Which share of Se replaced by S brings the density of GaCuSe2 (I-42d) to 4.333 g/cm³, within 0.060 g/cm³? MS-B86bl calculations in VASP 6.6.1 are made at several settings to find out. The available settings are limited to 0, 25, 50, 75 and 100 %.

The run at 25 % comes first and gives 5.212 g/cm³.
This is too high, and one run does not show which way to go. A second run at 0 % gives 5.440 g/cm³.
The value moved away from the target. A run at 50 %, in the opposite direction, gives 4.952 g/cm³.
Still short of the target after a step in the right direction, the search moves on to 75 %: 4.657 g/cm³.
Since the target was not yet reached, the search goes further to 100 %, which gives 4.326 g/cm³.
The value is close enough to the target, so no further run is needed. The search took five runs.